The search covers 13 films that contain silver, looking for an electron affinity of 4.41 eV within 0.07 eV. I calculated the electron affinity for one candidate at a time, with r2SCAN in VASP.

Here is the mean nearest-neighbour distance of each candidate, taken from earlier calculations:

\begin{tabular}{lrrr}
\hline
candidate & crystal structure & film & mean nearest-neighbour distance (Å) \\
\hline
Ag2S(010) & Cmcm & 6.9 Å & 2.4025 \\
SrAgSF(100) & P4/nmm & 8.1 Å & 2.4642 \\
SrAgAs(11-20) & P6\_3/mmc & 8.9 Å & 2.7540 \\
BaAgAs(11-20) & P6\_3/mmc & 9.1 Å & 2.8002 \\
Ag2SO4(010) & Fddd & 11.3 Å & 1.7312 \\
InAgSe2(110) & I-42d & 4.3 Å & 2.5412 \\
CaAgAs(11-20) & P6\_3/mmc & 4.4 Å & 2.7307 \\
CsAgCl2(001) & Cmcm & 5.5 Å & 2.7804 \\
ZnInAgTe3(010) & Cm & 4.5 Å & 2.6350 \\
Ag2O(111) & Pn-3m & 8.3 Å & 2.0627 \\
KAgBr2(10-10) & P-3m1 & 7.3 Å & 2.9253 \\
AgBr(001) & rock salt & 14.2 Å & 2.8565 \\
Ag3PS4(100) & Pmn2\_1 & 3.8 Å & 2.1711 \\
\hline
\end{tabular}

For films that contain silver, earlier results suggest a trend: the mean nearest-neighbour distance and the electron affinity tend to move in opposite directions, so those with a larger mean nearest-neighbour distance mostly have a smaller electron affinity. This guides which one to pick.

The search begins with BaAgAs(11-20). Its electron affinity is 2.73 eV. The result is below the target. I therefore moved to a crystal with a smaller mean nearest-neighbour distance, namely Ag2O(111) (2.0627 Å), which gives 4.45 eV. That is close enough to 4.41 eV, so the search stops with this crystal.